The pressure is sought at which H2C4SN (P2_1/c) has a minimum direct gap of 5.910 eV within 0.020 eV. Each run is an M08-SO calculation in VASP. The structures used here are those relaxed with HSE06+D3. Runs can be performed at 0, 1.5, 3, 4.5 and 6 GPa and at no other setting.

At 0 GPa, the first result is 6.331 eV.

The first run used an extreme setting and gave a value that is too high, which leaves settings on one side only. The next is 1.5 GPa, giving 6.184 eV.

A straight line through the last two runs reaches the target at about 4.3 GPa. The nearest available setting, 4.5 GPa, gives 5.983 eV.

A linear estimate from the last two runs puts the target near 5.6 GPa. The closest setting available is 6 GPa, which gives 5.904 eV.

The target 5.910 eV is met within the tolerance, which ends the search after four runs.

The following table collects each run described, in chronological order.

```
pressure (GPa)  minimum direct gap (eV)
0                                 6.331
1.5                               6.184
4.5                               5.983
6                                 5.904
```